Using SevenNet-0 in SevenNet, we calculate the formation energy of 9 crystals that contain barium one by one until a value of −2.187 eV/atom, within 0.100 eV/atom, is found.

For each candidate, the volume per atom from earlier calculations is given below.

<table>
<tr><th>candidate</th><th>volume per atom (Å³)</th></tr>
<tr><td>BaTaSbO6 (P312)</td><td>16.29</td></tr>
<tr><td>Ba2NaReO6 (Fm-3m)</td><td>14.91</td></tr>
<tr><td>BaCaTi2O6 (I-42m)</td><td>12.39</td></tr>
<tr><td>BaSr2PbHF7 (Pm)</td><td>18.00</td></tr>
<tr><td>Ba3SrNb2O9 (P6_3/mmc)</td><td>17.30</td></tr>
<tr><td>BaMnSbP (I4/mmm)</td><td>25.70</td></tr>
<tr><td>Ba4CdHgSn2 (R-3m)</td><td>38.41</td></tr>
<tr><td>Ba2MgS3 (P-6)</td><td>38.89</td></tr>
<tr><td>BaSrTa2O6 (Amm2)</td><td>14.04</td></tr>
</table>

Among crystals that contain barium, a larger volume per atom mostly goes with a higher formation energy, according to earlier results. The search uses this trend.

The first candidate is Ba4CdHgSn2, with a calculated formation energy of −0.619 eV/atom. Since the result exceeds the target, the next candidate has a smaller volume per atom. This is BaSr2PbHF7 (18.00 Å³), which gives −3.115 eV/atom. A straight line through the last two results puts the target at a volume per atom of about 25.59 Å³. Of the remaining candidates, BaMnSbP comes nearest (25.70 Å³), and it gives −0.655 eV/atom. The results indicate that the wanted crystal should have a volume per atom between 18.00 Å³ and 25.70 Å³, in line with the rule used to select candidates. None of the candidates not yet computed lies in this range. The closest value obtained was −3.115 eV/atom, for BaSr2PbHF7, with −2.187 eV/atom as the target. The search comprised three runs in total.